# ZrSiC2 (P6_3mc): density against biaxial strain in the (0001) plane

Exercise: at which biaxial strain in the (0001) plane does the density of ZrSiC2 (P6_3mc) reach 4.451 g/cm³, within 0.007 g/cm³? We answer this with PET-OMAD-S calculations in UPET 0.3.1. Consider only -0.75, 0, +0.75 and +1.5 %, since runs at any other setting are not possible here.

The first run, at -0.75 %, gives 4.538 g/cm³. The current result is too high. It is known that stretching a crystal usually lowers its density. The search therefore moves to +0.75 %, which gives 4.450 g/cm³. Since this agrees with the target 4.451 g/cm³ within the tolerance, the search stops here.